Calculations with PBE in ABINIT were used to find the pressure that brings the volume per atom of Al4SbPS3 (P-6m2) to 19.236 Å³ within 0.100 Å³. Calculations are available only at 0, 2, 4 and 8 GPa.

Starting at 4 GPa, the calculation gives 20.040 Å³.

It is known that pressure lowers the volume per atom. As the value so far is too high, the next run used 8 GPa and yielded 19.204 Å³. This value lies within the tolerance of the target, and the search stops here.